### Lattice parameter a of SrO (rock salt) as a function of share of Sr replaced by Ba

The aim here is to find the share of Sr replaced by Ba at which SrO (rock salt) has a lattice parameter a of 5.3539 Å, give or take 0.0200 Å. Each run uses LDA in SIESTA. Runs can be done only at 0, 25, 50, 75 and 100 %, and at no other settings.

Run one is at 100 % and comes out at 5.4446 Å.
Run one used an extreme setting, and its value was too high. That leaves settings on one side only, and 75 % comes next, giving 5.3628 Å.
At 75 % the result is 5.3628 Å, which meets the target of 5.3539 Å. That took two runs.